### Picking one of the crystals that contain cadmium by its formation energy

The task is to pick out, from 11 crystals that contain cadmium, a crystal whose formation energy is -0.773 eV/atom within 0.050 eV/atom. Each candidate is calculated in turn with rVV10, using the unnamed code. Here is the mean nearest-neighbour distance of each candidate, as known from earlier calculations:

```
candidate  structure  mean nearest-neighbour distance (Å)
Cd4TeSeS2       P4mm                                 2.68
Cd3Sn5O8        P4mm                                 2.24
CdS             Cmcm                                 2.71
CdPtSb3         I4mm                                 2.85
CdO        rock salt                                 2.39
CdSb4Te7       P-3m1                                 3.08
CdSn5S6           Pm                                 2.68
CdHg3O4           Pm                                 2.09
Al2Cd2Se5      P-3m1                                 2.54
CdAgSb3         I4mm                                 2.95
CdGePb2O4       I4mm                                 2.25
```

What helps here is that, for crystals that contain cadmium, earlier results show a larger mean nearest-neighbour distance mostly going with a higher formation energy. I picked candidates on that basis.

Starting with Cd4TeSeS2, the result was -0.469 eV/atom.

Too high, so the search moved to a smaller mean nearest-neighbour distance. The next candidate, Al2Cd2Se5 with 2.54 Å, gave -0.659 eV/atom.

From the two latest results, a straight line suggests a mean nearest-neighbour distance of roughly 2.46 Å. Among the remaining candidates, CdO is closest with 2.39 Å. Its result was -1.193 eV/atom.

To answer your question: we did not find a match. The rule guiding the search, together with what we have computed, puts the mean nearest-neighbour distance of the wanted crystal somewhere from 2.39 Å to 2.54 Å. None of the candidates we have not yet tried lies in that window. The nearest result was that of Al2Cd2Se5, with -0.659 eV/atom.